At which biaxial strain in the (11-20) plane does BaO (NiAs type) reach a volume per atom of 20.795 Å³, to within 0.020 Å³? This is settled by CHGNet 0.3.0+D3(BJ) calculations run in the chgnet package. Only -2.4, -1.6, -0.8 and 0 % are available as settings for the runs.

A first run is made at 0 % and gives 21.070 Å³. Because stretching a crystal usually gives it more volume, a value that is too high means stepping toward -0.8 %. Result: 20.921 Å³. The target should fall at about -1.48 %, going by a straight line through the last two runs. -1.6 % is the nearest available choice and gives 20.786 Å³. This meets the tolerance. Search finished.